We search for the biaxial strain in the (100) plane that brings the maximum zone-centre phonon frequency without LO shift of Ba2ZrTiO6 (Amm2) to 683.39 cm⁻¹ ± 3.00 cm⁻¹. All runs use PET-MAD-S 1.6+D3(BJ) in UPET 0.3.1. Only the settings -2, -1, 0, +1 and +2 % can be used.

First run: 0 %, giving 703.49 cm⁻¹. Too high. A second run at +1 % is needed to see the trend. It gives 715.94 cm⁻¹. Drawing a straight line through the last two results gives about −1.6 %. At −2 %, the nearest setting, the result is 675.14 cm⁻¹. A linear estimate from the last two runs puts the target near −1.4 %. We run at −1 %, the closest setting, and get 689.64 cm⁻¹. −2 % and −1 % are neighbours, and the target of 683.39 cm⁻¹ falls between their results. Neither is within the tolerance. No setting meets the target. The nearest result is 689.64 cm⁻¹, from −1 %. Linear interpolation puts the target at about −1.4 %.